The question is at which biaxial strain in the (001) plane the volume per atom of In2Ag2Te3Se (C2) reaches 31.28 Å³, within 0.05 Å³. Calculations with PET-MAD-S 1.6+D3(BJ) in UPET answer it. Calculations are available only at -2.4, -1.2, 0, +1.2 and +2.4 %, so the answer must be chosen from these settings.

Starting at +1.2 % gives 32.05 Å³.

Because stretching a crystal usually gives it more volume, a value that is too high calls for a move to −1.2 %. That setting gives 31.57 Å³.

A straight line through the last two runs reaches the target near −2.7 %. The nearest available setting, −2.4 %, gives 31.26 Å³.

This agrees with the target of 31.28 Å³ within the tolerance, so the search ends after three runs.